This search looks for the pressure at which the basal-plane Drude plasma energy of MoSi2 (I4/mmm) comes to 2.30 eV, within 0.01 eV. Each run uses PBEsol in the unnamed plane-wave code. Only the values 0, 3, 6 and 12 GPa can be sampled in the calculations.

We start at 0 GPa. The result is 2.21 eV. Run one used the outermost setting, and the value came out too low. The remaining settings are all on one side. The search moved to 3 GPa. This run gave 2.26 eV. From a straight line through the last two points, the target lies at about 5.4 GPa. The run at 6 GPa gives 2.30 eV. This value is close enough to the target. The search is complete after three runs.